Locating a chosen formation energy among crystals that contain molybdenum

The search concerns 11 crystals that contain molybdenum, and the goal is a formation energy of −1.887 eV/atom, within 0.090 eV/atom. With PBEsol in VASP 6.6.1, the candidates are calculated one at a time.

For every candidate the mean nearest-neighbour distance is already known from earlier calculations. The table below collects these values.

```
candidate          mean nearest-neighbour distance (Å)
Ta2NbMo3 (P4/mmm)                                2.766
Mo2B (I4/mcm)                                    2.364
HfTi2MoN4 (Pmm2)                                 2.131
TaWMo2P4 (P3m1)                                  2.401
Zr6HfMoO16 (I222)                                2.047
Pt2Mo (Immm)                                     2.715
Li2ZrMoO4 (P-6m2)                                2.065
TiMo3N4 (Pm-3m)                                  2.136
MoO2 (P4_2/mnm)                                  1.992
ZrMoCN (P4/mmm)                                  2.205
IrMoGe (P4/nmm)                                  2.566
```

Among crystals that contain molybdenum, a larger mean nearest-neighbour distance has mostly gone together with a higher formation energy in earlier results, and the search makes use of this. The search starts with TaWMo2P4. Its formation energy is −0.023 eV/atom. Since the value exceeds the target, the search moves to MoO2, whose mean nearest-neighbour distance of 1.992 Å is smaller. Its result is −1.838 eV/atom. This crystal is the one sought, and the search ends after two runs.